## Tuning the share of Sb replaced by Au to reach a chosen lattice parameter a for Sb (R-3m)

For Sb (R-3m), the question was which share of Sb replaced by Au would bring the lattice parameter a to 4.2596 Å, within 0.0030 Å. Runs with HSE06 in the unnamed plane-wave code were made to settle it. Calculations were limited to the settings 0, 1.85, 3.12 and 6.25 %.

Starting at 3.12 %, we found 4.2729 Å. Too high, but one run alone did not reveal which way to move. A run at 1.85 % followed and gave 4.2900 Å. The result had moved away from the target, so 6.25 %, on the opposite side, was tried next, with 4.2587 Å as the result. The value was within the tolerance of the target, which ended the search. Interpolated between the runs, the value of 4.2596 Å itself corresponded to about 6.05 %.